Films that contain lead: identification of a crystal with a target ionisation energy

Which of 9 films that contain lead has an ionisation energy of 4.39 eV within 0.07 eV? Candidates are calculated one after the other with PBEsol in the unnamed plane-wave code.

Values of mean nearest-neighbour distance for each candidate, from earlier calculations, are listed below.

| candidate | crystal structure | film | mean nearest-neighbour distance (Å) |
|---|---|---|---|
| Sn2Pb3Te4Se(100) | I4mm | 8.9 Å | 2.964 |
| Pb5Te4Se(110) | I4/mmm | 9.6 Å | 3.091 |
| CuPbAsO4(010) | P-1 | 11.4 Å | 1.814 |
| CdPbAsP(010) | Cc | 12.9 Å | 2.575 |
| CdPb3Te4(11-20) | R-3m | 9.0 Å | 2.956 |
| MoPbO4(001) | I4_1/a | 12.0 Å | 1.894 |
| Pb2SeS(110) | P4mm | 12.3 Å | 2.783 |
| PbSO3(010) | P2_1/m | 5.3 Å | 1.706 |
| Pb2TeSe(001) | C2/m | 21.8 Å | 3.026 |

For films that contain lead, earlier results indicate that a larger mean nearest-neighbour distance mostly goes with a lower ionisation energy. The next candidate is chosen on this basis.

The first candidate is PbSO3(010). Its ionisation energy comes out as 6.17 eV. Too high. Moving to a larger mean nearest-neighbour distance, the next run is Pb2SeS(110) (mean nearest-neighbour distance 2.783 Å), with a result of 4.43 eV. This crystal is the one sought, and the search ends.